At which biaxial strain in the (0001) plane does the volume per atom of Co4Si3Ge (R3) reach 10.64 Å³, within 0.01 Å³? I ran PBEsol calculations in SIESTA to find out. The settings we could run are -2.25, -1.5, -0.75 and 0 %. Nothing in between was computed.

Starting point 0 %, result 10.93 Å³. Stretching a crystal usually gives it more volume. Given that the value is too high, −0.75 % is the sensible next setting, and it gives 10.83 Å³. A linear estimate gives about −2.18 %. The closest available setting is −2.25 %, with 10.65 Å³. Close enough to the target of 10.64 Å³. Done after three runs.